## What shear strain ε_xy brings BeS (zinc blende) to the wanted band gap

Problem: find the shear strain ε_xy for which the band gap of BeS (zinc blende) is 3.38 eV, within 0.01 eV. Method: calculations with r2SCAN, carried out in the unnamed plane-wave code. Runs are possible at 0, +0.29, +0.57, +0.86, +1.14, +1.43, +1.71 and +2 % and at no other setting.

A first run is made at 0 %, and it gives 3.59 eV.

Next comes +0.29 %, which gives 3.57 eV. It is chosen because the first run, made at the extreme setting, gave a value that was too high, so only settings on the opposite side are left to try.

Since the last step helped but fell short, the next run goes further, to +0.57 %, and gives 3.54 eV.

A straight line through the last two runs reaches the target at about +2.06 %. The nearest available setting is +2 %, which gives 3.38 eV.

No more runs are needed, since this result is within the tolerance of the target.